The pressure giving MgB2 (P6/mmm) an electron–phonon coupling constant of 0.54 (within 0.01) is sought. Each run uses r2SCAN in the unnamed code. Runs are available only at 0, 5, 10 and 20 GPa.

The first calculation, at 0 GPa, gives 0.68.
Result of the first run is above the target. That run already sat at the limit of the range, so the search can only move one way. 5 GPa gives 0.63.
A line through the last two results gives about 14.0 GPa. Nearest setting is 10 GPa, result 0.59.
Estimate by straight line: 16.2 GPa. Next run at 20 GPa: 0.54.
The result is close enough to 0.54. Search ends.